The task is to find the pressure at which SnPbO3 (cubic perovskite) has a density of 9.27 g/cm³, to within 0.02 g/cm³. The calculations use MACE-MPA-0 in MACE 0.3.16. Only the following settings are available for runs: 0, 2.5, 5 and 7.5 GPa.

The run at 0 GPa comes first and gives 8.88 g/cm³. The value so far is too low. Since pressure raises the density, the next setting should be 2.5 GPa. The run at 2.5 GPa gives 9.02 g/cm³. If the value changes linearly, the target lies at about 7.0 GPa. So we take 7.5 GPa, the nearest setting, and find 9.28 g/cm³. The value falls within the tolerance, so no further runs are needed. In all, the search took three runs.